## Screening crystals of space group R-3 for a target formation energy

The question here is which of 14 crystals of space group R-3 has a formation energy of -1.3050 eV/atom, within 0.1000 eV/atom, where the formation energy is calculated with rVV10 in the unnamed plane-wave code one candidate at a time.

We start from the mean nearest-neighbour distance of each candidate, which earlier calculations provide, as shown in the following table.

\begin{tabular}{lr}
\hline
candidate & mean nearest-neighbour distance (Å) \\
\hline
Li2ReCl6 & 2.408 \\
CrSiTe3 & 2.560 \\
Cu2ReCl6 & 2.272 \\
La2MnCdO6 & 2.057 \\
SiBiTe3 & 2.651 \\
ZnSiSe3 & 2.438 \\
ZrCu2Cl6 & 2.285 \\
InGeTe3 & 2.691 \\
Cu2GeCl6 & 2.262 \\
MnGeTe3 & 2.664 \\
La2MgMnO6 & 2.039 \\
CdAsSe3 & 2.470 \\
Cu2SnCl6 & 2.279 \\
NiPt2Se6 & 2.486 \\
\hline
\end{tabular}

Earlier results for crystals of space group R-3 show that those with a larger mean nearest-neighbour distance mostly have a higher formation energy, and this guides which candidate to try next.

The search begins with SiBiTe3, at -0.1602 eV/atom. Because the result is too high, we choose Li2ReCl6 next, whose mean nearest-neighbour distance of 2.408 Å is smaller. Its value is -1.3429 eV/atom. Since the result agrees with the target value, -1.3050 eV/atom, within the tolerance, this is the crystal we wanted.